We have 9 crystals that contain silicon and want one with a melting point of 2309.6 K, within 40.0 K. The melting point is calculated for one candidate at a time, with r2SCAN using VASP. Melting was simulated with a machine-learned potential, and the result corrected to r2SCAN. The table below lists the shear modulus of each candidate, taken from earlier calculations.

<table>
<tr><th>candidate</th><th>shear modulus (GPa)</th></tr>
<tr><td>WSi2 (I4/mmm)</td><td>207.3</td></tr>
<tr><td>Ca2Si (antifluorite)</td><td>27.0</td></tr>
<tr><td>Cu2HgSiTe4 (I-42m)</td><td>24.1</td></tr>
<tr><td>Mg2Si (antifluorite)</td><td>51.9</td></tr>
<tr><td>CdSiP2 (I-42d)</td><td>43.0</td></tr>
<tr><td>ZrSi (Cmcm)</td><td>96.6</td></tr>
<tr><td>MoSi2 (I4/mmm)</td><td>195.8</td></tr>
<tr><td>CdSiAs2 (I-42d)</td><td>34.8</td></tr>
<tr><td>NbSi2 (I4/mmm)</td><td>141.5</td></tr>
</table>

Since earlier results for crystals that contain silicon show that a higher shear modulus mostly goes with a higher melting point, we can use the shear modulus to guide the choice.

We begin with Cu2HgSiTe4. Its melting point comes out as 784.4 K. That is too low, so the next candidate should have a higher shear modulus: WSi2, at 207.3 GPa. It gives 2282.2 K. This crystal therefore meets the target, and the search stops after two runs.